# Which of the crystals that contain copper has the wanted bulk modulus

The task is to find a crystal with a bulk modulus of 45.32 GPa, within 1.00 GPa, among 12 crystals that contain copper. Each candidate is calculated separately with PET-OMAD-S+D3(BJ) in UPET 0.3.1.

For each candidate, the formation energy is already known from previous calculations. The table below shows these values.

```json
[
  {"candidate": "Ga2Cu2SeS3", "structure": "C2", "formation energy (eV/atom)": -0.599},
  {"candidate": "ZnCu2SnSe2S2", "structure": "P1", "formation energy (eV/atom)": -0.420},
  {"candidate": "Cu4BrCl3", "structure": "P-43m", "formation energy (eV/atom)": -0.359},
  {"candidate": "Al2Cu2SeS3", "structure": "C2", "formation energy (eV/atom)": -0.789},
  {"candidate": "InCd2CuSe4", "structure": "I-42m", "formation energy (eV/atom)": -0.396},
  {"candidate": "CuSbTe2", "structure": "Pnma", "formation energy (eV/atom)": 0.025},
  {"candidate": "In2Cu2SeS3", "structure": "C2", "formation energy (eV/atom)": -0.495},
  {"candidate": "Cu4Br3Cl", "structure": "P-43m", "formation energy (eV/atom)": -0.324},
  {"candidate": "CuCl", "structure": "zinc blende", "formation energy (eV/atom)": -0.377},
  {"candidate": "AlCuSi2N4", "structure": "I-4", "formation energy (eV/atom)": -1.114},
  {"candidate": "Zn2Cu4SiGeSe8", "structure": "Amm2", "formation energy (eV/atom)": -0.296},
  {"candidate": "InCuTe2", "structure": "I-42d", "formation energy (eV/atom)": -0.116}
]
```

Among crystals that contain copper, a higher formation energy has in earlier results mostly gone together with a lower bulk modulus. The search draws on this tendency. Starting with In2Cu2SeS3, we obtain 75.76 GPa. This is too high, so a crystal with a higher formation energy comes next. It is Cu4Br3Cl, with a formation energy of -0.324 eV/atom, and it gives 63.02 GPa. The straight line through the previous two results points to a formation energy of about -0.086 eV/atom. The nearest candidate left is InCuTe2, whose formation energy is -0.116 eV/atom. The result is 54.62 GPa. The next candidate, CuSbTe2, has a higher formation energy of 0.025 eV/atom, since the last result was too high. It gives 46.01 GPa. With this result the target is met within the tolerance. This crystal is the answer, and the search took four runs.